Searching crystals that contain beryllium for a target effective hole mass

The target is an effective hole mass of 0.59 mₑ, with a tolerance of 0.01 mₑ. We compute candidates from 9 crystals that contain beryllium one after the other, using PBE in VASP.

The following table gives the minimum direct gap of the candidates, as obtained in earlier calculations.

```
candidate	minimum direct gap (eV)
BeCdHgTe3 (P3m1)	0.4
BeS (wurtzite)	5.1
Be2CdHgTe4 (P3m1)	0.7
ZnBeS2 (P-4m2)	3.3
BeSe (wurtzite)	3.9
BeCdSeS (Cm)	1.7
Li2Be2GeS (P4mm)	0.9
ZnBeCdS3 (P3m1)	1.8
BeO (wurtzite)	7.4
```

For crystals that contain beryllium, earlier results link a larger minimum direct gap with a larger effective hole mass in most cases. The next choice relies on this.

The search opens with BeCdHgTe3. Its effective hole mass is 0.11 mₑ. To raise the result, we pick BeS, whose minimum direct gap is larger at 5.1 eV. The calculation gives 0.59 mₑ. The value meets the target of 0.59 mₑ within the tolerance, so this crystal is the one we want.